The volume per atom of ZrNbN2 (P-6m2) is to be brought to 11.19 Å³, within 0.05 Å³. The required biaxial strain in the (0001) plane is found by runs with r2SCAN, done in the unnamed code. Runs are possible only at -3, -1.5, 0, +1.5 and +3 %.

The starting point is 0 %. There, 11.29 Å³ is found.

The present value is too high. The side to search is set by a known relation: stretching a crystal usually gives it more volume. Accordingly −1.5 % is used. It yields 11.04 Å³. No setting meets the tolerance. The target of 11.19 Å³ lies between the results of −1.5 % and 0 %, which are neighbours among the available settings. Neither result is close enough. The nearest is obtained with 0 %, at 11.29 Å³. A straight line between the two results reaches the target at about −0.6 %.